This section determines the biaxial strain in its plane that gives NbMoTe2Se2 (single layer) a film height of 3.994 Å, within 0.006 Å, from PBEsol calculations in VASP 6.6.1. The available settings are limited to -3, -1.5, 0, +1.5 and +3 %.

The search begins at +1.5 %, which gives 3.928 Å.

This is too low, and a single run does not show which way to go, so we add a run at -1.5 %. It gives 3.994 Å. With 3.994 Å at -1.5 %, the target of 3.994 Å is met.